The formation energy of crystals that contain platinum and the choice of a crystal

The question is which of 13 crystals that contain platinum has a formation energy of -0.43 eV/atom, within 0.03 eV/atom. The formation energy is calculated with PBE in VASP 6.6.1, one candidate at a time. Earlier calculations supply the volume per atom of the candidates, which the table below collects.

| candidate | volume per atom (Å³) |
|---|---|
| Mn3Co2Pt5 (P2/m) | 14.28 |
| SrZnPt (Ima2) | 22.72 |
| ZrTi6Co3Pt18 (P-3m1) | 15.07 |
| VPt3Si3B (P6_3/m) | 14.07 |
| CsKPtBr3Cl3 (R3m) | 33.13 |
| BaPt2Te3 (P4_12_12) | 33.62 |
| Mn4PdPt (R-3m) | 17.01 |
| Li2PtH4 (I4/mmm) | 9.54 |
| PdPtTe2Se2 (Pm) | 23.02 |
| MnCoNiPt (Pmmm) | 12.68 |
| Cd2Pt10AsP (I4/mmm) | 16.44 |
| Ni2PdPt (P2/m) | 13.45 |
| Fe2Ni8PdPt (P2/m) | 11.90 |

Among crystals that contain platinum, a larger volume per atom has mostly come with a lower formation energy in earlier results, which guides the selection. For ZrTi6Co3Pt18, the first candidate, the formation energy comes out as -0.78 eV/atom. Since the result is too low, Li2PtH4 is taken next, with its smaller volume per atom of 9.54 Å³. It gives -0.42 eV/atom. The crystal sought is thus found, its value meeting the target of -0.43 eV/atom within the tolerance.